Which share of Ge replaced by Si puts the lattice parameter a of ZnGeP2 (P-4m2) at 5.4449 Å, allowing 0.0050 Å either way? Runs with MACE-MPA-0 in MACE 0.3.16 provide the answer. Runs were possible at a fixed set of values, namely 0, 33.3, 66.7 and 100 %.

The search begins at 66.7 %, which gives 5.3734 Å. That is too low. A single run does not show which way to go, so a second run follows at 33.3 %. It gives 5.4091 Å.

The change went the right way without arriving. So the next run moves on to 0 %. It returns 5.4433 Å. It lies within the tolerance of the target. No further run is needed.

All of the calculations described so far appear below. They are listed in the order they were run.

| share replaced (%) | a (Å) |
|---|---|
| 66.7 | 5.3734 |
| 33.3 | 5.4091 |
| 0 | 5.4433 |